# Screening of crystals that contain arsenic by Young's modulus

The task is to find which of 11 crystals that contain arsenic has a Young's modulus of 179 GPa, within 6 GPa. The Young's modulus is calculated for one candidate at a time with PET-OMat-S in UPET. For each candidate, the volume per atom is available from earlier work and is summarised here.

| candidate | volume per atom (Å³) |
|---|---|
| Co2AsP (P-6m2) | 12.9 |
| AlInAs2 (P-4m2) | 26.4 |
| Al2InSb2As (Imm2) | 29.8 |
| NaFeNiAs2 (I-4m2) | 17.5 |
| SrCaAsI (Pmm2) | 45.5 |
| Al4Ga4AsN7 (Cm) | 12.4 |
| Al3In5Sb6As2 (Pm) | 32.2 |
| Ga3InSbAs3 (Pmm2) | 26.7 |
| Al2GaAs3 (P-3m1) | 19.0 |
| LaFeAs2O6 (R3m) | 17.3 |
| Li2Ag2Sn2Sb3As (Fmm2) | 27.2 |

For crystals that contain arsenic, previous results indicate that the Young's modulus is mostly lower when the volume per atom is larger. This is used to order the candidates.

The search began with LaFeAs2O6. Its Young's modulus came out as 46 GPa. Too low. Following the rule of thumb, Al4Ga4AsN7 was chosen next for its smaller volume per atom of 12.4 Å³, and it gave 217 GPa. A linear estimate from the last two results placed the target at a volume per atom of about 13.5 Å³. The nearest candidate left was Co2AsP (12.9 Å³), which gave 175 GPa. This identifies the crystal in question, and no further candidates were examined.